We search 11 crystals of two elements for a density of 14.372 g/cm³, allowing a tolerance of 0.200 g/cm³. Each candidate is treated individually with VASP at the rVV10 level. The mean atomic mass of each candidate, already known, is listed below.

| candidate | mean atomic mass (u) |
|---|---|
| SnO (zinc blende) | 67 |
| PtS2 (P6_3mc) | 86 |
| Se2C (rutile) | 57 |
| BP (P6_3/mmc) | 21 |
| WSe3 (Cmcm) | 105 |
| CoCl2 (CdI2 type) | 43 |
| MgAg (CsCl type) | 66 |
| FePt (WC type) | 125 |
| InP (wurtzite) | 73 |
| WS2 (Pnma) | 83 |
| TiSn (NiAs type) | 83 |

For crystals of two elements, prior data suggest that the mean atomic mass and the density rise together: a higher mean atomic mass mostly coincides with a higher density. This relation is used to guide the search.

The initial candidate, InP, returns a density of 4.527 g/cm³. The result being too low, the search proceeds to FePt, whose mean atomic mass of 125 u is higher. It returns 14.389 g/cm³. This crystal is therefore the one sought, and the search ends after two runs.